Question: at which biaxial strain in the (11-20) plane does the volume per atom of TaWN2 (P3m1) reach 12.72 Å³, within 0.01 Å³? Calculations with PET-OMat-S in UPET answer it. Runs can be made only at 0, +1, +2 and +3 %. Settings in between cannot be run.

Start at 0 %. Result: 12.57 Å³. Because stretching a crystal usually gives it more volume and the current value is too low, the next setting to try is +2 %. This yields 12.72 Å³. The target was 12.72 Å³. This result is within the tolerance, so the search ends.